Band gap of crystals that contain sodium: search for a target value

The aim is a crystal among 12 crystals that contain sodium whose band gap is 2.9 eV, within 0.1 eV. The band gap is obtained with PBEsol in Quantum ESPRESSO 7.5 for one candidate after another.

The following values of formation energy come from earlier calculations on the candidates.

| candidate | structure | formation energy (eV/atom) |
|---|---|---|
| NaSb | P2_1/c | -0.3134 |
| NaLiSi2 | Imm2 | 0.3064 |
| Na2TaNbO6 | Pm | -2.6288 |
| Na2BH4ClO4 | P4/nmm | -1.6524 |
| Na6S5O | P31m | -0.8985 |
| Na2TeO3 | P321 | -1.4085 |
| CsNa2CuS2 | P4mm | -0.5373 |
| KNaMg2As2 | P4mm | -0.6414 |
| Na4Au3 | Cmmm | -0.1739 |
| NaGe5 | P-42_1m | 0.0079 |
| Cs2NaLiH4O4 | Cm | -1.3492 |
| Na4Au2SeC | Amm2 | -0.0826 |

Earlier results for crystals that contain sodium show that those with a higher formation energy mostly have a smaller band gap. This trend guided the choice of candidates.

The search starts with KNaMg2As2, which gives 1.0 eV. Since the value is below the target, Na2BH4ClO4 is chosen for its lower formation energy of -1.6524 eV/atom. Its result is 4.6 eV. A straight line through the last two results puts the target at a formation energy of about -1.1750 eV/atom. Cs2NaLiH4O4 comes nearest among those left, at -1.3492 eV/atom, and gives 2.9 eV. The crystal matches the target of 2.9 eV. The search ends after three runs.